## Selecting from crystals that contain carbon by minimum optical phonon frequency

Among 12 crystals that contain carbon, we look for one with a minimum optical phonon frequency of 209 cm⁻¹ within 5 cm⁻¹, calculating candidates one at a time with PBE in GPAW. Values of volume per atom for all candidates, taken from earlier calculations, are as follows.

| candidate | structure | volume per atom (Å³) |
|---|---|---|
| Ti4C3N | Pm-3m | 10.031 |
| BaCd2TeC | P3m1 | 26.466 |
| Si6SnC | P-42m | 19.055 |
| Sc3InC | Pm-3m | 18.804 |
| SnCO4 | I-4 | 13.042 |
| HfTi2C3 | I4/mmm | 11.109 |
| Si2PbC3 | Imm2 | 12.743 |
| ZrAlC2 | P4/mmm | 11.747 |
| TaSiC2 | P3m1 | 12.443 |
| Si3GeC2 | I-4m2 | 13.485 |
| NbSiC2 | P-4m2 | 12.496 |
| Ta3NbC4 | P4/mmm | 11.218 |

Earlier results for crystals that contain carbon show that those with a larger volume per atom mostly have a lower minimum optical phonon frequency, which guides the choice. First, Ta3NbC4 is calculated, giving 115 cm⁻¹. Since the result is too low, we turn to a smaller volume per atom and take Ti4C3N (10.031 Å³). It gives 285 cm⁻¹. From the last two results, a straight line suggests a volume per atom of about 10.562 Å³. HfTi2C3, with 11.109 Å³, is nearest among the rest and gives 175 cm⁻¹. Based on the results so far and the search rule, the wanted crystal should have a volume per atom between 10.031 Å³ and 11.109 Å³, but none of the untried candidates falls in this range. The closest result was that of HfTi2C3, 175 cm⁻¹.